We next determine the strain along [100] under uniaxial stress that gives MgZnSi2N4 (P2_1) a band gap of 3.62 eV, within 0.01 eV, through a series of PBEsol calculations in Quantum ESPRESSO. Runs are available at -0.8, 0, +0.8 and +1.6 % and at no other settings.

Our first calculation was done at 0 %. It yields 3.66 eV.

This is too high. We needed a second point to see which direction helps and chose +0.8 %, which gives 3.63 eV.

That result lies within the tolerance, and no further runs were needed. The search took two runs in total.